## Pressure required for a target minimum direct gap in SrBi2O6 (P-31m)

For SrBi2O6 (P-31m), the pressure is sought at which the minimum direct gap equals 2.06 eV to within 0.01 eV. The runs are done with r2SCAN in VASP 6.6.1. The available settings are limited to 0, 2.5, 5 and 7.5 GPa.

The run at 2.5 GPa comes first and gives 2.01 eV. Since the value is too low and its trend unknown, the next run goes to 0 GPa and gives 1.95 eV.

A linear estimate points to roughly 4.6 GPa, so the next run is at the nearest setting, 5 GPa. It gives 2.06 eV. This lies within the tolerance of the target, so the search ends.